### Finding the biaxial strain in the (001) plane that gives MgZn2HgSe4 (Pmm2) a chosen volume per atom

Which biaxial strain in the (001) plane gives MgZn2HgSe4 (Pmm2) a volume per atom of 25.961 Å³ within 0.020 Å³? Runs with PBE in VASP 6.6.1 answer this. Calculations can be run at -1, -0.5, 0, +0.5 and +1 % and at no other settings.

Run 1 at −1 %: 25.861 Å³. Current value: too low. Because stretching a crystal usually gives it more volume, the search moves to −0.5 % and obtains 25.968 Å³. The search is complete after two runs, as this result lies within tolerance. Interpolation between runs puts exactly 25.961 Å³ at about −0.533 %.